The aim is to find the pressure at which MoN2 (P6_3/mmc) has an isotopically pure lattice thermal conductivity at 300 K of 232.9 W/(m K), to within 4.0 W/(m K). Calculations were performed with PBEsol using VASP 6.6.1. Results exist for the settings 0, 5, 10, 15 and 20 GPa only. Intermediate settings were not computed.

At 20 GPa, the initial calculation yields 252.5 W/(m K).

The search began at the end of the range of settings. That result exceeded the target, which leaves settings in only one direction. Accordingly, 15 GPa followed, with a result of 233.7 W/(m K). The search is complete. The setting 15 GPa gives 233.7 W/(m K), within the tolerance.